For Al6AsP5 (P3m1), the biaxial strain in the (0001) plane yielding an electronic permittivity of 8.498 to within 0.006 is sought. PBEsol calculations with VASP are used for this purpose. The search was confined to the discrete settings -1, 0, +1 and +2 %.

An initial run at +2 % yields 8.610.

The value from the first run at an extreme setting was found to be too high, which left settings on one side only. +1 % was taken next and gave 8.554.

The target is estimated at roughly 0.0 % by a straight line through the last two points. The calculation is performed at the nearest available setting, 0 %, giving 8.516.

The previous step brought the value closer to the target without reaching it. Continuing to -1 % gives 8.497.

With this value, the target of 8.498 is reached within the tolerance after four runs, and the search was stopped.